Finding the biaxial strain in the (111) plane at which LuAu (CsCl type) reaches a target volume per atom

The task is to find the biaxial strain in the (111) plane at which LuAu (CsCl type) has a volume per atom of 21.194 Å³, to within 0.030 Å³. Calculations with PBE, performed in SIESTA, provide the answer. Each run must use one of the following settings: -3, -2, -1 and 0 %.

Starting at 0 %, the value comes out as 21.774 Å³. The value obtained so far is too high. Since stretching a crystal usually gives it more volume, the next run uses −1 %, which gives 21.544 Å³.

Since the previous step did not go far enough, the search continues at −3 %, with the result 21.175 Å³. The result falls within the tolerance, and the search stops after three runs.